At which share of Si replaced by Ge does the volume per atom of Si3SnO8 (P2/m) come to 9.16 Å³, within 0.04 Å³? Calculations with rigid-ion Morse in LAMMPS 22 Jul 2025 give the answer. Results can be looked up for the settings 0, 33.3, 66.7 and 100 %, but not for any intermediate setting.

The search begins with a run at 33.3 %. The result is 9.46 Å³.

The result is above the target. A single run does not tell us the direction, so a second one follows at 0 %, giving 9.18 Å³. That is close enough to the target of 9.16 Å³, and the search ends after two runs.